At which pressure does the minimum direct gap of LiI (rock salt) come to 4.544 eV? The answer is found by calculations with LDA in FLEUR. A deviation of up to 0.030 eV is accepted. PBE was used for an earlier relaxation of the crystal structures. The available settings are limited to 0, 1, 2, 3 and 4 GPa.

A first calculation is made at 0 GPa. It returns 4.021 eV.

With 1 GPa, the second run gives 4.207 eV. It is chosen because the first run, made at the end of the range, gave a value that is too low. Only one side of the range was left to search.

A linear estimate from the last two runs puts the target near 2.8 GPa. The closest setting that can be used is 3 GPa. It gives 4.532 eV.

This meets the tolerance. The workflow ends the search.

Each run of the workflow has one row in the table below. The rows keep the order of the runs.

| pressure (GPa) | minimum direct gap (eV) |
|---|---|
| 0 | 4.021 |
| 1 | 4.207 |
| 3 | 4.532 |